The question here is at which strain along [010] under uniaxial stress the density of W4Se5S3 (Cm) reaches 8.974 g/cm³, within 0.020 g/cm³. It is answered with PET-OMat-S+D3(BJ) calculations in UPET. For this question the available runs cover -3, -1.5, 0, +1.5 and +3 % only.

Starting at +3 %, the calculation gives 8.746 g/cm³. Given that stretching a crystal usually lowers its density, a result that is too low calls for a move toward +1.5 %. The run there gives 8.819 g/cm³. A straight line through the last two runs reaches the target at about -1.7 %. The nearest available setting is -1.5 %, which gives 8.972 g/cm³. The result lies within the allowed deviation from the target, so the search ends after three runs.

The table that follows lists each of these runs in turn, in the order they were made.

\begin{tabular}{lr}
\hline
strain (\%) & density (g/cm³) \\
\hline
3 & 8.746 \\
1.5 & 8.819 \\
-1.5 & 8.972 \\
\hline
\end{tabular}